## Finding the thickness of a film with (10-10) faces that gives MgTe (wurtzite) a chosen minimum direct gap

At what thickness of a film with (10-10) faces does the minimum direct gap of MgTe (wurtzite) reach 4.599 eV, to within 0.030 eV? We answer this with calculations using GLLB-SC in GPAW. We did not relax the structures with the same method: that step had already been done with PBE. We can carry out runs at 4, 8, 12 and 16 Å and at no other settings.

At 16 Å, the starting point, the result is 4.529 eV. An extreme setting was used first, and it produced a value below what we want. The search can only go one way from there. The next run, with 8 Å, gives 4.731 eV. The target is caught between 8 Å and 16 Å. A run at 12 Å, in between, gives 4.603 eV. This is within the tolerance, and the search ends here after three runs.

All of these runs are gathered in the table that follows, listed in the order in which they were done.

| thickness (Å) | minimum direct gap (eV) |
|---|---|
| 16 | 4.529 |
| 8 | 4.731 |
| 12 | 4.603 |